Among 10 crystals of two elements, the search looks for one whose cohesive energy comes to 1.989 eV/atom, give or take 0.090 eV/atom, calculating candidates one by one with Hartree-Fock in VASP 6.6.1. Before these calculations, the crystal structures had been relaxed with a different method, r2SCAN.

The mean atomic mass of all candidates is already available and is shown below.

```
candidate,mean atomic mass (u)
BaP (P-6m2),84.2
CaF2 (P6_3/mmc),26.0
BaSb (P-6m2),129.5
BAs (zinc blende),42.9
SiS2 (rutile),30.7
AlSb (wurtzite),74.4
SiO2 (rutile),20.0
K2O (antifluorite),31.4
CaF2 (fluorite),26.0
BaO (P6_3/mmc),76.7
```

Among crystals of two elements, the mean atomic mass and the cohesive energy tend to move in opposite directions in earlier results, so a higher mean atomic mass points to a lower cohesive energy. This helps decide where to look. For BaP, the first crystal tried, the result is 2.125 eV/atom. The value lies above the target. A higher mean atomic mass is needed, and BaSb, with 129.5 u, gives 1.947 eV/atom. That falls inside the tolerance, so this is the crystal the search set out to find.